Which biaxial strain in the (010) plane gives ZrTiSi2 (Pmn2_1) a mean nearest-neighbour distance of 2.5391 Å, within 0.0030 Å? To find out, we ran PBE calculations in VASP at several settings. We were able to run the calculations at -0.8, 0, +0.8 and +1.6 %, and at no other settings.

The first run, at 0 %, gives 2.5447 Å. Because stretching a crystal usually moves its atoms apart, a result that is too high tells us which side of the range to try next. We therefore choose -0.8 % and obtain 2.5322 Å. No available setting meets the tolerance. The neighbouring settings -0.8 % and 0 % give results on either side of the target of 2.5391 Å, but neither is close enough. The closer of the two is 0 %, at 2.5447 Å. A straight line between the two results reaches the target at about -0.36 %.